Among 11 crystals that contain oxygen, the aim is to find one with a transverse speed of sound of 3.68 km/s, within 0.08 km/s, calculating one candidate at a time with SevenNet-l3i5+D3(BJ) in SevenNet 0.13.0. From earlier calculations, the volume per atom is available for every candidate. These values appear in the table that follows.

| candidate | structure | volume per atom (Å³) |
|---|---|---|
| HfZn2SiO6 | R3 | 10.08 |
| YGa2InO6 | P-3m1 | 12.18 |
| Sr4Sb2O | I4/mmm | 29.84 |
| MgCdGe2O6 | R3 | 10.70 |
| ZnSn2O3 | Cmm2 | 17.21 |
| Li2TaOF5 | P3_1 | 10.99 |
| ScIn3O6 | R3 | 12.70 |
| SrMgO2 | P4/mmm | 13.88 |
| AlInCu2O4 | P-3m1 | 11.86 |
| HfGeO4 | Cmmm | 11.07 |
| MgSiO3 | R3c | 8.43 |

As earlier results for crystals that contain oxygen show, those with a larger volume per atom tend to have a lower transverse speed of sound, which serves as a guide in choosing candidates. The first candidate is Li2TaOF5, with a transverse speed of sound of 2.66 km/s. The result is too low, so the next candidate should have a smaller volume per atom: MgSiO3, at 8.43 Å³, which gives 5.61 km/s. A straight line through the last two results puts the target at a volume per atom of about 10.10 Å³. Of the candidates left, HfZn2SiO6 comes nearest at 10.08 Å³, and it gives 3.70 km/s. Here the tolerance is met, and this crystal is the one that was looked for.